The question is which of 12 crystals that contain nitrogen has a band gap of 1.84 eV, within 0.20 eV. The band gap is calculated with PBE+D3(BJ) in VASP 6.6.1, one candidate after the other. Before these calculations, all structures had been relaxed with r2SCAN.

The table lists the mean atomic mass of each candidate. These values are already known.

| candidate | structure | mean atomic mass (u) |
|---|---|---|
| AlIn5N6 | P-4m2 | 57.09 |
| Zn4SiGe3N8 | P1 | 38.72 |
| AlIn2BN4 | Cm | 40.43 |
| AlN | wurtzite | 20.49 |
| AlIn3N4 | P6_3mc | 53.43 |
| H4BrN | P-43m | 16.32 |
| CuPN2 | I-42d | 30.63 |
| ZnSiN2 | Pna2_1 | 30.37 |
| InAlN2 | Pmc2_1 | 42.45 |
| InN | wurtzite | 64.41 |
| Al7InN8 | P3m1 | 25.98 |
| SiGeSnN4 | P2_1/m | 39.35 |

The choice follows a trend seen in earlier results for crystals that contain nitrogen. When the mean atomic mass is higher, the band gap is mostly smaller. The first candidate is AlIn3N4. Its band gap comes out as 0.60 eV. Too low. We pick a candidate with a lower mean atomic mass, InAlN2 (42.45 u). The result is 1.37 eV. A linear estimate from the last two results gives a mean atomic mass of about 35.75 u. The closest remaining candidate is Zn4SiGe3N8, at 38.72 u. The result is 2.06 eV. A straight line through the last two results puts the target at a mean atomic mass of about 39.91 u. Among those left, AlIn2BN4 comes nearest (40.43 u). It gives 0.67 eV. The result is below the target. Next is SiGeSnN4, whose mean atomic mass is lower, at 39.35 u. It gives 1.82 eV. This is the one that was looked for. The search stops after five runs.